At what biaxial strain in the (110) plane does the maximum zone-centre phonon frequency without LO shift of NbP (I4_1md) equal 393.16 cm⁻¹ to within 4.00 cm⁻¹? This is determined by PET-OMat-S calculations in UPET 0.3.1. Only the settings -3, -2, -1 and 0 % can be computed.

At −3 % the calculation yields 428.32 cm⁻¹. An extreme setting was used first and gave a value above the target. The search is thus confined to the settings on the opposite side, of which −1 % is taken next. It yields 384.99 cm⁻¹. Bracket: −3 % to −1 %. Next run at −2 %: 406.03 cm⁻¹. No available setting meets the tolerance. The target 393.16 cm⁻¹ lies between the results for −2 % and −1 %, which are neighbouring settings, but neither result is close enough. The closer of the two is −1 %, with 384.99 cm⁻¹. Linear interpolation between the two results reaches the target at about −1.4 %.